At which share of Sb replaced by P does InSb (zinc blende) reach a maximum zone-centre vibration frequency of 293.84 cm⁻¹, within 3.00 cm⁻¹? We settle this with MACE-MPA-0+D3(BJ) calculations done in MACE. The calculations can be done at 0, 25, 50, 75 and 100 % and at no other settings.

At 100 %, the starting point, the result is 320.45 cm⁻¹. The first run already used the setting at the end of the range, and its value came out too high. Only settings on one side remain, so the next run used 50 %, which gave 294.06 cm⁻¹. The value is within the tolerance, and we stopped the search at this point, after two runs in total.